Tl (Pm-3m): finding the right volume per atom for a target pressure

So for Tl (Pm-3m), we're looking for the volume per atom where the pressure comes out at −1.3 GPa, within 0.1 GPa. The runs are BLYP, done in VASP. The choices are 35.559, 37.105, 38.651, 40.197, 41.743 and 43.289 Å³. Those are the only settings we can run.

At 35.559 Å³, the result is 1.7 GPa. That's our starting point. So far the value is too high. We know that a smaller volume means a higher pressure. So the next setting is 38.651 Å³. It gives 0.0 GPa.

We're closer, but not there yet. Keep going, to 40.197 Å³. That gives −0.5 GPa. The straight line through the last two results reaches the target near 42.7 Å³. So next is 43.289 Å³, the closest we have. That gives −1.3 GPa. That is within the tolerance. We stop here.

Here is the full list of runs, in the order they were done.

| volume per atom (Å³) | pressure (GPa) |
|---|---|
| 35.559 | 1.7 |
| 38.651 | 0.0 |
| 40.197 | −0.5 |
| 43.289 | −1.3 |